# Finding a crystal with a chosen defect formation energy among point defects in crystals that contain gallium

Among 14 point defects in crystals that contain gallium, the aim is to find one whose defect formation energy is 2.6 eV, within 0.2 eV. Each candidate is calculated in turn with PBEsol using GPAW.

The table below lists the maximum shift of a host atom of every candidate, taken from earlier calculations.

```
candidate     crystal structure                                                       defect  max. shift of a host atom (Å)
GaMo2C                 P6_3/mmc                          Mo-on-Ga antisite, cell of 32 atoms                            0.0
Al2Ga                      C2/c                   Al vacancy (site 2 of 2), cell of 35 atoms                            0.2
CsGaS2                     C2/c                                 Ga vacancy, cell of 31 atoms                            1.1
LiGa2CuS4                 I-42m                          Cu-on-Ga antisite, cell of 32 atoms                            0.1
AlGa2As3                   P3m1                  As vacancy (next to 4 Ga), cell of 23 atoms                            0.6
AlGaAg2S4                   I-4                          Al-on-Ga antisite, cell of 32 atoms                            0.0
GaAl3As4                  P-43m                                 Al vacancy, cell of 31 atoms                            0.2
Ga3In3Sb2As4                 Cm  In-on-Ga antisite (next to 3 As and 1 Sb), cell of 24 atoms                            0.1
Nb3Ga2                   P4/mbm                   Nb vacancy (6-fold site), cell of 29 atoms                            0.3
Al4Ga                      C2/m         Al vacancy (next to 9 Al and 3 Ga), cell of 34 atoms                            0.1
TiGa3                    I4/mmm                             H interstitial, cell of 37 atoms                            0.1
GaInTeSe                      –                          Ga vacancy, sheet, cell of 35 atoms                            1.8
Ga2Cu2SeS3                   C2                          Cu-on-Ga antisite, cell of 32 atoms                            0.1
Ga5CuSe8                  P-42m                   Ga vacancy (site 2 of 2), cell of 27 atoms                            0.1
```

In earlier results for point defects in crystals that contain gallium, maximum shift of a host atom and defect formation energy have mostly risen together, a larger maximum shift of a host atom going with a higher defect formation energy. This helps decide which candidate to try.

For the first candidate, the Cu-on-Ga antisite in Ga2Cu2SeS3, the result is 1.3 eV. Too low, so the As vacancy in AlGa2As3 is tried next, with a larger maximum shift of a host atom of 0.6 Å. Its result is 3.0 eV. Joining the last two results with a straight line points to a maximum shift of a host atom of roughly 0.5 Å. Of those left, the Nb vacancy in Nb3Ga2, at 0.3 Å, is nearest. It gives 2.6 eV. With this result the target is met, and the search among the crystals is complete.